# Finding the shear strain between [11-20] and [1-100] that gives ZnS (wurtzite) a chosen band gap

This search uses LDA in FLEUR to find the shear strain between [11-20] and [1-100] at which ZnS (wurtzite) reaches a band gap of 1.793 eV within 0.004 eV. Before these calculations, the structures had been relaxed with another method, PBE. The available settings are 0, +1.2, +2.4 and +3.6 %. Any answer therefore has to be one of these values.

We begin at +3.6 % and obtain 1.736 eV. We started at the edge of the range of settings. That result was too low, which left only the settings on one side as candidates. Of these, +2.4 % came next, with a result of 1.766 eV.

From a linear estimate based on the last two runs, about +1.3 % should reach the target. The closest setting available is +1.2 %, giving 1.794 eV. The value is within the tolerance, which completes the search after three runs.